This search asks at which biaxial strain in the (0001) plane the density of Sc2Al3In2N7 (R3m) reaches 5.55 g/cm³, within 0.03 g/cm³. PBEsol calculations in VASP answer it. The data set contains runs at -3, -1.5, 0, +1.5 and +3 % only.

A first run at 0 % returns 5.71 g/cm³. So far the result is too high. Because stretching a crystal usually lowers its density, the next run uses +3 % and obtains 5.45 g/cm³. The last two runs, joined by a straight line, point to about +1.8 %. The closest available setting, +1.5 %, gives 5.57 g/cm³. The result is close enough to the target, and no further run is needed.